I searched 10 crystals that contain rubidium for a minimum direct gap of 5.716 eV, with a tolerance of 0.200 eV, calculating one candidate at a time with HSE06@PBE in GPAW. The structures were relaxed beforehand with PBEsol, not with the method used for these values.

I started from the mean atomic mass, which is known for all candidates:

```
candidate,structure,mean atomic mass (u)
Rb2NaInF6,Fm-3m,42
CsRbO,half-Heusler,78
Rb2S,antifluorite,68
Rb2AgSbO4,P2_1/m,58
Rb2PtSe2,Immm,105
Rb2CdSe2O6,R-3m,49
Rb2PNO6,Pm,31
Rb3ZnCl5,I4/mcm,55
Rb2PtBr6,Fm-3m,94
RbKZn2F6,P4/mmm,37
```

In earlier results for crystals that contain rubidium, the ones with a higher mean atomic mass mostly had a smaller minimum direct gap, which is what I used here. First I calculated Rb2PtSe2 and got 2.675 eV. That is too low. The next candidate has a lower mean atomic mass. It is Rb2S, at 68 u, and it gives 3.423 eV. The value is too low, so Rb2NaInF6 is tried next for its lower mean atomic mass of 42 u. It gives 7.730 eV. A linear estimate from the last two results gives a mean atomic mass of roughly 54 u, so I went with Rb3ZnCl5 (55 u), the closest left, and got 5.780 eV. That matches 5.716 eV, so this is the crystal I was after, found in four runs.